My target is a lattice parameter a of 3.279 Å for MoP (WC type), with a tolerance of 0.006 Å. I vary the share of P replaced by As and calculate each setting with PET-OMat-S in UPET 0.3.1. For this question I am limited to the settings 0, 33.3, 66.7, 83.3 and 100 %, and I cannot place runs between them.

At 100 % I get 3.346 Å. Since the first value, taken at one end of the available settings, was too high, the remaining candidates all lie on a single side. Next comes 66.7 %, and it gives 3.312 Å. A straight line through the last two runs reaches the target at about 34 %. The nearest available setting is 33.3 %, which gives 3.278 Å. This meets the target within the tolerance, so I concluded the search after three runs.